# Elastic constant C33 among crystals that contain boron

We look for an elastic constant C33 of 136.4 GPa, within 20.0 GPa, among 10 crystals that contain boron. Each candidate gets its own PET-OMAD-S calculation in UPET. Below are the candidates with their mean nearest-neighbour distance, taken from earlier calculations.

| candidate | structure | mean nearest-neighbour distance (Å) |
|---|---|---|
| GaCuBTe4 | I-4 | 2.38 |
| GaB2SbAs2 | I-4m2 | 2.21 |
| Hf3BC2 | I4/mmm | 2.29 |
| GaB2SbAs2 | P3m1 | 2.20 |
| InBAsP | R3m | 2.15 |
| InBPN | P3m1 | 1.81 |
| In3B4Sb4As3 | R3m | 2.32 |
| InBSb2 | P-4m2 | 2.46 |
| InBN2 | P3m1 | 1.71 |
| YZr3B8 | P6/mmm | 2.06 |

The choice is guided by earlier results. For crystals that contain boron, a larger mean nearest-neighbour distance mostly means a lower elastic constant C33.

For the first candidate, InBN2, the elastic constant C33 is 547.2 GPa. Since the result is too high, the next choice is Hf3BC2, with a larger mean nearest-neighbour distance of 2.29 Å. The calculation gives 485.8 GPa. Above target. We move to a larger mean nearest-neighbour distance and calculate InBSb2, at 2.46 Å. This gives 105.1 GPa. By a linear estimate, the target corresponds to a mean nearest-neighbour distance of about 2.45 Å. Among those left, GaCuBTe4 (2.38 Å) is closest. The calculation gives 47.1 GPa. GaCuBTe4 does not follow the rule of thumb. Its result lies further from the target. The mean nearest-neighbour distance is clearly not the only factor, and the search goes on. Since the result is too low, the next choice is In3B4Sb4As3, with a smaller mean nearest-neighbour distance of 2.32 Å. The calculation gives 138.4 GPa. Its result lies within the tolerance of the target value, 136.4 GPa. This crystal is the one sought.